Calculations with PET-OMat-S in UPET are used to identify which of 8 crystals that contain aluminium reaches a c-axis lattice thermal conductivity at 300 K of 21.9 W/(m K), within 4.0 W/(m K). The candidates are treated one at a time. The table below gives the known mean atomic mass of every candidate.

```
candidate          mean atomic mass (u)
GaAlAs2 (I-42d)                   61.64
Al5InSb6 (P3m1)                   81.69
AlN (wurtzite)                    20.49
Al2Ga3P5 (R3m)                    41.80
Al2Ga3As5 (R3m)                   63.77
AlB2N3 (I-4m2)                    15.10
Al2Ga3Sb5 (R3m)                   87.19
Al3Ga2InN6 (P3m1)                 34.94
```

In crystals that contain aluminium, as earlier calculations show, a higher mean atomic mass mostly coincides with a lower c-axis lattice thermal conductivity at 300 K. The search takes this tendency as its guide.

The first candidate is Al3Ga2InN6, whose c-axis lattice thermal conductivity at 300 K comes out as 49.0 W/(m K). The result exceeds the target, and the search turns to a higher mean atomic mass. The choice is Al2Ga3P5, at 41.80 u, which yields 28.7 W/(m K). With the value above the target, GaAlAs2 is chosen for its higher mean atomic mass of 61.64 u. Its result is 29.6 W/(m K). With GaAlAs2, the value moved in the wrong direction, a reminder that the mean atomic mass is only a rough guide. The search proceeds. Since the value is too high, the next candidate should have a higher mean atomic mass. Al2Ga3As5, with 63.77 u, gives 19.9 W/(m K). This is the crystal the search was meant to find, and it took four runs to reach it.